We want the volume per atom of SiO2 (P3_221) to be 12.4 Å³, give or take 0.1 Å³. The setting we change is the biaxial strain in the (0001) plane. Each run is an r2SCAN+D4 calculation in VASP. The calculations can be done at 0, +1.2, +2.4 and +3.6 %. No other settings are available.

Our first setting is +3.6 %. It gives 13.2 Å³.

With the value too high, we look to what we know: stretching a crystal usually gives it more volume. This points to +2.4 %, which gives 13.0 Å³.

The last step helped but did not reach the target. We go further, to +1.2 %. It gives 12.7 Å³.

A straight line through the last two runs reaches the target at about 0.0 %. The nearest available setting is 0 %. It gives 12.4 Å³.

The search ends here, after four runs, since this result meets the target within the tolerance.

All the runs above are gathered in the next table. The order is the order in which they were run.

```json
[
  {"strain (%)": 3.6, "volume per atom (Å³)": 13.2},
  {"strain (%)": 2.4, "volume per atom (Å³)": 13.0},
  {"strain (%)": 1.2, "volume per atom (Å³)": 12.7},
  {"strain (%)": 0, "volume per atom (Å³)": 12.4}
]
```